For SiC (P6_3mc), the biaxial strain in the (0001) plane giving a volume per atom of 10.996 Å³ (within 0.040 Å³) is determined by a series of r2SCAN runs in GPAW. Calculations are available for 0, +1.5, +3 and +4.5 % only.

The search is started at 0 %, which gives 10.394 Å³.

The result is too low, and stretching a crystal usually gives it more volume. The next setting is therefore +3 %, for which 10.972 Å³ is obtained. This is within the tolerance, and the search is ended.